### Finding the strain along [100] under uniaxial stress that gives Co2CuAg3Sn2 (Amm2) a chosen density

The density of Co2CuAg3Sn2 (Amm2) is to be brought to 9.79 g/cm³, within 0.01 g/cm³, by choosing the strain along [100] under uniaxial stress. PBEsol calculations in the unnamed code are used. Calculations are available only at -3, -1.5, 0, +1.5 and +3 %.

The first run, at 0 %, gives 9.86 g/cm³. The last result was too high. In general, stretching a crystal usually lowers its density. This led to +3 % as the next setting, with a result of 9.75 g/cm³. A straight line through the last two runs reaches the target at about +1.9 %. The nearest available setting is +1.5 %. It gives 9.81 g/cm³. Between the neighbouring settings +1.5 % and +3 %, the result crosses the target of 9.79 g/cm³. Both results remain outside the tolerance. Of the two, +1.5 % comes closest, with 9.81 g/cm³. By a straight line, the target would be reached at about +2.0 %.